At which pressure does AlNiCu2 (F-43m) reach a mean nearest-neighbour distance of 2.4670 Å, within 0.0010 Å? I worked this out with PBEsol calculations in VASP 6.6.1. The setup allows runs at 0, 1.5, 3 and 6 GPa, but not at any other setting.

I started at 0 GPa, which gave 2.4702 Å. With the current value too high, and given that pressure usually brings the atoms closer together, the sensible next step was 3 GPa. It produced 2.4561 Å. The results at 0 GPa and 3 GPa bracket the target, so 1.5 GPa came next. That gave 2.4630 Å. Neither of the adjacent settings 0 GPa and 1.5 GPa gets within the tolerance, although 2.4670 Å lies between what they give. The best of them is 0 GPa, with 2.4702 Å. By linear interpolation the target would be reached at about 0.7 GPa, which is not one of the available settings.

In case it helps, the table below has each of these runs, in the order they were made.

```
pressure (GPa)	mean nearest-neighbour distance (Å)
0	2.4702
3	2.4561
1.5	2.4630
```